**Finding a crystal with a given Debye temperature among crystals of space group P-3m1**

The question here is which of 13 crystals of space group P-3m1 has a Debye temperature of 571 K, to within 10 K. We calculate the Debye temperature for one candidate at a time with r2SCAN in the unnamed code. The table below lists the mean nearest-neighbour distance for each candidate, taken from earlier calculations.

| candidate | mean nearest-neighbour distance (Å) |
|---|---|
| Ba2SrF6 | 2.58 |
| InAg2Au | 2.89 |
| Nb2Mo | 2.78 |
| TaMo2C2N | 2.17 |
| AlGa2InO6 | 1.96 |
| ZrTaC2 | 2.27 |
| AlCu2Ag | 2.59 |
| Mg3As2 | 2.66 |
| YGa2InO6 | 1.99 |
| Mg3Sb2 | 2.88 |
| Ru2W | 2.60 |
| Mg3P2 | 2.58 |
| Pb3SeS2 | 3.01 |

Among crystals of space group P-3m1, a larger mean nearest-neighbour distance has mostly gone with a lower Debye temperature in earlier results. We use this to choose the next candidate.

Starting with Nb2Mo, the result is 319 K.

This is below the target, so we move to a crystal with a smaller mean nearest-neighbour distance, namely TaMo2C2N (2.17 Å), which gives 564 K.

This crystal is the one sought, which ends the search after two runs.